For AlAs (zinc blende), the maximum zone-centre phonon frequency without LO shift depends on the strain along [110] under uniaxial stress. This search finds the strain along [110] under uniaxial stress that gives a maximum zone-centre phonon frequency without LO shift of 359.4 cm⁻¹, within 0.7 cm⁻¹. The calculations are done with PBEsol in GPAW 26.7.0. Only the settings -3.6, -2.4, -1.2 and 0 % are available for runs.

The search starts at -1.2 %. The result is 357.5 cm⁻¹. The first value falls short of the target. To find the direction, a second run is made at -3.6 %. Its result is 364.3 cm⁻¹. A straight line through the last two runs reaches the target at about -1.9 %. The nearest available setting is -2.4 %. The run at -2.4 % gives 360.9 cm⁻¹. No available setting meets the tolerance. The neighbouring settings -2.4 % and -1.2 % give results on either side of 359.4 cm⁻¹. Of the two, -2.4 % comes closest, with 360.9 cm⁻¹. Linear interpolation places the target near -1.9 %.